Matching a required volume per atom of Si3Ge (Fmm2) through the strain along [100] under uniaxial stress

I wanted to know at which strain along [100] under uniaxial stress the volume per atom of Si3Ge (Fmm2) would come to 22.44 Å³, within 0.02 Å³. This was worked out with PET-OMat-S calculations in UPET 0.3.1. We were able to run the calculations at -1, 0, +1 and +2 % and at no other settings.

The search began at 0 %, with a result of 22.32 Å³. At this point the value was too low. From physics, stretching a crystal usually gives it more volume. Following this, +1 % was run next and gave 22.44 Å³. This result was close enough to the target of 22.44 Å³, and the search was stopped after two runs.